Among 9 crystals of space group Pmm2 that contain phosphorus, we look for one whose band gap equals 1.9 eV to within 0.1 eV. The band gap is calculated with HSEsol in VASP 6.6.1, one candidate after another. Before these calculations were made, the crystal structures had been relaxed with a different method, PBEsol. We already know the mean atomic mass of all the candidates, and it is given in the following table.

| candidate | mean atomic mass (u) |
|---|---|
| GaInAsP | 73 |
| Ga2In2SbP3 | 73 |
| AuAsPI | 107 |
| AgAsPI | 85 |
| Mg3AsP | 36 |
| Ga2In2AsP3 | 67 |
| Al4SbAsP2 | 46 |
| AlInSbP | 74 |
| CuAsPI | 74 |

Among crystals of space group Pmm2 that contain phosphorus, a higher mean atomic mass has mostly gone together with a smaller band gap in earlier results. We use this trend to decide which candidate to try next. For the first candidate, AuAsPI, the band gap comes to 0.0 eV. Since the value is too low, the search turns to a lower mean atomic mass, choosing Al4SbAsP2 (46 u). It gives 1.2 eV. To raise the result, a candidate with a lower mean atomic mass is selected: Mg3AsP (36 u), giving 1.8 eV. That falls within the tolerance, so the search ends here with this crystal after three runs.